### Search over biaxial strain in the (001) plane for a specified volume per atom of YSc2GaN4 (P4/mmm)

The task is to find the biaxial strain in the (001) plane at which the volume per atom of YSc2GaN4 (P4/mmm) reaches 11.899 Å³, to within 0.020 Å³. Calculations with PBE in VASP are used to answer it. Only the settings -1.5, -0.75, 0, +0.75 and +1.5 % are available for calculation.

The first run, at 0 %, gives 12.135 Å³.

Because stretching a crystal usually gives it more volume, a value that is too high points towards -1.5 %. That setting is run next and yields 11.901 Å³. That is close enough to the target, and the search stops at this point.